Which biaxial strain in the (100) plane gives LuYO3 (Pnma) the wanted volume per atom

The goal is to find the biaxial strain in the (100) plane at which the volume per atom of LuYO3 (Pnma) comes to 13.52 Å³, give or take 0.04 Å³. The tool for this is PBEsol, run in GPAW 26.7.0. Runs were possible at a fixed set of values, namely -1.5, 0, +1.5 and +3 %.

We start at 0 %. The result is 13.27 Å³.

The value stands too low at this point. Because stretching a crystal usually gives it more volume, the right move is clear. The search goes to +1.5 %. There it finds 13.53 Å³. This meets the target closely enough, and the search ends.